### Which of the crystals of space group P4mm that contain carbon has the wanted elastic constant C11

There are 12 crystals of space group P4mm that contain carbon to choose from. The aim is an elastic constant C11 of 145.31 GPa, within 20.00 GPa. Candidates are calculated one after the other with PBEsol in the unnamed code.

Earlier calculations give the mean nearest-neighbour distance for every candidate. The following table lists them.

```
candidate  mean nearest-neighbour distance (Å)
RbTi2PC                                  2.340
HfTiCN                                   2.179
KTi2PC                                   2.309
TiVCN                                    2.060
TiMoCN                                   2.114
Nb2Cr2CN                                 2.040
Nb2W2CN                                  2.153
Nb2Si2CN                                 2.053
Ti3NbCN3                                 2.099
HfTi3CN3                                 2.094
CsTi2PC                                  2.372
HfV3CN3                                  2.023
```

We draw on earlier results for crystals of space group P4mm that contain carbon. In these, a larger mean nearest-neighbour distance usually comes with a lower elastic constant C11. The search is guided accordingly.

A first calculation, for HfV3CN3, gives an elastic constant C11 of 535.77 GPa. Too high. We move to a larger mean nearest-neighbour distance and select KTi2PC, with 2.309 Å. There the value is 134.23 GPa. With this result the target is met. The search ends here.